## A search over crystals that contain titanium for a chosen value of formation energy

To find a formation energy of -0.653 eV/atom, within 0.100 eV/atom, among 9 crystals that contain titanium, we calculate the formation energy of single candidates in turn, with r2SCAN in VASP.

Earlier calculations have already provided the mean nearest-neighbour distance for all candidates. They are collected in the following table.

\begin{tabular}{lr}
\hline
candidate & mean nearest-neighbour distance (Å) \\
\hline
Ti4Sb2AsP (P2/m) & 2.550 \\
TiPtSi2 (Pmmm) & 2.590 \\
Ti2TaAl6 (C222) & 2.707 \\
BaSr2Ti4PbO12 (P4/mmm) & 2.125 \\
TiRuO3 (R3c) & 1.962 \\
Zr6TiGeO16 (C2) & 1.962 \\
Y4HfTi2SnO14 (C2/m) & 2.049 \\
ZrTi3O8 (Immm) & 1.966 \\
Zr2TiNbSi4 (Pm) & 2.542 \\
\hline
\end{tabular}

Among crystals that contain titanium, a larger mean nearest-neighbour distance has mostly gone together with a higher formation energy in earlier results, and this guides our choice.

The first candidate is Zr6TiGeO16, and its formation energy comes out as -3.497 eV/atom.

Too low, then, and so the next candidate should have a larger mean nearest-neighbour distance. We take TiPtSi2 (2.590 Å) and find -0.549 eV/atom.

The last two results, joined by a straight line, reach the target at a mean nearest-neighbour distance of roughly 2.568 Å. Ti4Sb2AsP, with 2.550 Å, is the nearest candidate left, and its result is -0.817 eV/atom.

With three runs completed, the search has found nothing, and it is worth seeing why it stops. The rule guiding the search, applied to the results so far, calls for a mean nearest-neighbour distance between 2.550 Å and 2.590 Å when aiming at -0.653 eV/atom. No untried candidate falls between those values. The closest we came was -0.549 eV/atom, for TiPtSi2.